## Finding a crystal with a set in-plane Young's modulus among single layers

Runs with PBE in VASP are used to find a crystal with an in-plane Young's modulus of 69 N/m, within 3 N/m. There are 10 single layers to choose from, and they are calculated one at a time.

The mean nearest-neighbour distance of each candidate is known from earlier calculations. The table lists these values.

| candidate | mean nearest-neighbour distance (Å) |
|---|---|
| Y2S3 | 2.686 |
| BiPTe2Se | 2.881 |
| GeSnO4 | 1.983 |
| TaMoTe4 | 2.759 |
| PtO2 | 2.051 |
| Y2Te3 | 3.035 |
| ZnSnO2 | 2.081 |
| WTeSe | 2.611 |
| Y2Se3 | 2.815 |
| TlGeTe | 2.744 |

For single layers, earlier results link mean nearest-neighbour distance and in-plane Young's modulus. A higher value of one mostly comes with a lower value of the other. The choice of candidates follows this.

1. Candidate 1 is GeSnO4, with an in-plane Young's modulus of 129 N/m.
2. The result is too high. So the search turns to a larger mean nearest-neighbour distance. The choice is Y2S3, at 2.686 Å. Its result is 78 N/m.
3. The last two results define a straight line. It reaches the target at a mean nearest-neighbour distance of about 2.810 Å. Y2Se3 is nearest among those left, at 2.815 Å, and it gives 68 N/m.

This value is close enough to the target. No further crystal is checked.